## A target mean nearest-neighbour distance among crystals of space group R-3 that contain oxygen

Here we have 9 crystals of space group R-3 that contain oxygen, and we want the one whose mean nearest-neighbour distance is 1.970 Å, give or take 0.004 Å. The mean nearest-neighbour distance of each candidate gets calculated with PET-OMAD-S in UPET, one after the other. Each candidate comes with a known mean atomic mass:

| candidate | mean atomic mass (u) |
|---|---|
| YAlO3 | 32.78 |
| NaSbO3 | 38.55 |
| Na2MoSnO6 | 35.66 |
| AgSbO3 | 55.53 |
| La3ScO6 | 55.77 |
| Na2WSnO6 | 44.45 |
| Ir3WO8 | 74.04 |
| Li8PbO6 | 23.91 |
| CrIn6O12 | 49.10 |

Because earlier results for crystals of space group R-3 that contain oxygen show a higher mean atomic mass mostly paired with a larger mean nearest-neighbour distance, the mean atomic mass guides which candidate to try. The first candidate is AgSbO3, and it gives 2.078 Å. The value is too high. A crystal with a lower mean atomic mass is taken next, Na2MoSnO6 (35.66 u), and gives 2.014 Å. That is too high, so a crystal with a lower mean atomic mass comes next: Li8PbO6, with a mean atomic mass of 23.91 u. It gives 1.928 Å. From a straight line through the last two results, we'd want a mean atomic mass around 29.65 u. That points to YAlO3 (32.78 u), with a result of 1.968 Å. So the search is over, since this crystal is the one being looked for.